The task is to find, among 8 films that contain magnesium, one whose ionisation energy is 7.77 eV within 0.06 eV. Candidates are calculated one by one with vdW-DF-cx, using SIESTA. Relaxation of the crystal structures had been carried out with PBEsol before the present calculations.

For every candidate the band gap is already known from earlier calculations. The table below collects these values.

```
candidate         crystal structure   film  band gap (eV)
MgZnSe2(10-10)               P6_3mc  7.1 Å          1.789
MgZn2CdS4(11-20)                R3m  9.8 Å          2.529
Mg3P2(11-20)                  P-3m1  8.3 Å          1.038
MgTaNbO6(100)               P-42_1m  7.1 Å          2.713
MgS2(11-20)                    R-3m  7.9 Å          1.173
MgZn3O4(010)                     Cm  4.9 Å          2.087
Mg2Be4P3N(010)                   Cm  3.5 Å          2.467
MgZnO2(010)                    C2/m  7.5 Å          0.949
```

Among films that contain magnesium, a larger band gap has mostly gone together with a higher ionisation energy in earlier results, and the search makes use of this.

The first candidate is MgS2(11-20), whose ionisation energy comes out at 5.14 eV. With the last value too low, MgTaNbO6(100) is taken next, as its band gap (2.713 eV) is larger. The calculation yields 7.78 eV. The crystal sought is therefore this one, found within the tolerance of the target after two runs.